Which biaxial strain in the (001) plane gives MgCu2 (cubic Laves) a strain normal to the plane of −1.150 %? A deviation of up to 0.200 % is accepted. The strain normal to the plane is calculated with PBE+D3(BJ) in VASP. The choice of setting is limited to -2, -1, +1 and +2 %.

The first setting tried is −1 %. It yields 1.064 %.

The result is too high, and a crystal that is stretched in a plane usually gets thinner across it. So +1 % is the next setting. It yields −1.015 %.

That is within the tolerance, so no further run is needed. Total: two runs.